# Finding the share of Cr replaced by Mo that gives NbCr2 (cubic Laves) a chosen Young's modulus

We want the share of Cr replaced by Mo at which NbCr2 (cubic Laves) has a Young's modulus of 135.0 GPa, within 2.0 GPa. To find it, runs are made with PET-OMat-S in UPET 0.3.1. Calculations can be run only at the following settings: 25, 50, 75 and 100 %.

A first calculation at 75 % yields 119.6 GPa. That is too low, and one run does not show which way to go, so a second run is made at 100 %. It gives 97.9 GPa. From the last two runs, a linear estimate places the target near 57 %. The run at 50 %, the nearest available, yields 135.4 GPa. That is close enough to the target to count, and the search ends here.